This section searches 15 crystals that contain titanium for a crystal with a formation energy of -2.522 eV/atom, allowing a deviation of 0.100 eV/atom. Calculations with PBE in SIESTA are carried out for one candidate after another.

Earlier calculations give the volume per atom of each candidate, as listed in the following table.

| candidate | structure | volume per atom (Å³) |
|---|---|---|
| HfTiPb2O6 | Amm2 | 13.81 |
| Ti2CoRuSi8 | P2/m | 15.43 |
| TiWMoC2 | R3m | 11.77 |
| TiMoSi2 | Pmm2 | 14.76 |
| Ti4Ge3C | Pm | 17.25 |
| TiCd | P4/nmm | 19.19 |
| Ti5Ni3Si8 | Pm | 13.88 |
| TiTa2W | C2/c | 17.33 |
| TiWO4 | Pmmm | 11.09 |
| TiFeSb2O6 | Pmm2 | 13.83 |
| Ti3WSi2Ge2 | Pmm2 | 15.66 |
| HfTi3Si4 | Pmmm | 15.52 |
| ZrTi3N4 | I4/mmm | 10.39 |
| ScTiSb2O6 | Pmm2 | 14.12 |
| Ti3SiC4 | P-43m | 12.68 |

For crystals that contain titanium, earlier results show a general trend: where the volume per atom is larger, the formation energy is mostly higher. This trend guides the choice. The calculation for Ti4Ge3C, the first candidate, gives -0.226 eV/atom. The value exceeds the target. The next choice is TiWO4, which has a smaller volume per atom of 11.09 Å³, and the calculation gives -2.522 eV/atom. That result is within the tolerance, so this is the crystal that was sought.